Using the unnamed code with BLYP, we look for the volume per atom at which the pressure of Ca (fcc) comes to 2.5 GPa, to within 0.2 GPa. Sampling is restricted to 37.443, 39.145, 40.847, 42.549, 43.632, 44.252, 45.953 and 47.655 Å³, with nothing in between.

The search begins at 43.632 Å³, with a result of -0.4 GPa.

So far the result is too low. Because a smaller volume means a higher pressure, the search turns to 42.549 Å³. The run there gives 0.0 GPa.

Drawing a straight line through the last two points puts the target near 35.78 Å³, so 37.443 Å³ comes next and gives 2.6 GPa.

The target of 2.5 GPa is met within the tolerance, and the search is complete after three runs.

Below, the runs appear in the sequence in which they were carried out.

```
volume per atom (Å³)  pressure (GPa)
43.632                          -0.4
42.549                           0.0
37.443                           2.6
```